Which biaxial strain in the (0001) plane gives Si3Ge (P3m1) the density we want?

I want the density of Si3Ge (P3m1) to come to 3.15 g/cm³, within 0.01 g/cm³, and I search for the biaxial strain in the (0001) plane that achieves this with Tersoff calculations in LAMMPS 22 Jul 2025. Runs are available at -3, -2, -1 and 0 % and at no other setting.

My first run, at -1 %, gives 3.20 g/cm³.

The value so far is too high. Since stretching a crystal usually lowers its density, I know which side to search on, and I try 0 % next. It gives 3.16 g/cm³.

This is close enough. The answer is 0 %, with 3.16 g/cm³.